We determine the biaxial strain in the (0001) plane at which CaHfAs2 (R-3m) has a mean nearest-neighbour distance of 2.7489 Å. The tolerance is 0.0010 Å. Calculations use PBEsol as implemented in VASP. Calculations are available only at -1, -0.5, 0, +0.5 and +1 %.

We begin with 0 %, which gives 2.7576 Å.
The current result is too high. It is known that stretching a crystal usually moves its atoms apart. This points to -0.5 %, which yields 2.7529 Å.
A linear estimate places the target near -0.93 %. The closest available setting is -1 %. The run gives 2.7483 Å.
The target, 2.7489 Å, is thus met within the tolerance. In total the search took three runs.